### Choice of share of Te replaced by Se for a set mean nearest-neighbour distance of BeTe (zinc blende)

The question is at which share of Te replaced by Se the mean nearest-neighbour distance of BeTe (zinc blende) reaches 2.42 Å, within 0.01 Å. Calculations with PBEsol in Quantum ESPRESSO 7.5 answer it. Each run must use one of the settings 0, 25, 50, 75 and 100 %.

Starting at 100 % gives a value of 2.22 Å. The first setting tried was the outermost one available. The value it produced was too low. Only one direction is left open. The next run uses 75 % and returns 2.26 Å. The last step fell short. Going on to 50 % gives 2.30 Å. The last step went the right way but not far enough. The next run is further on, at 25 %. It gives 2.33 Å. The direction was right, the step too short. A run at 0 % goes further. The result is 2.43 Å. This is close enough to the target. No further runs are needed.

The table below lists all runs in the order in which they were made.

| share replaced (%) | mean nearest-neighbour distance (Å) |
|---|---|
| 100 | 2.22 |
| 75 | 2.26 |
| 50 | 2.30 |
| 25 | 2.33 |
| 0 | 2.43 |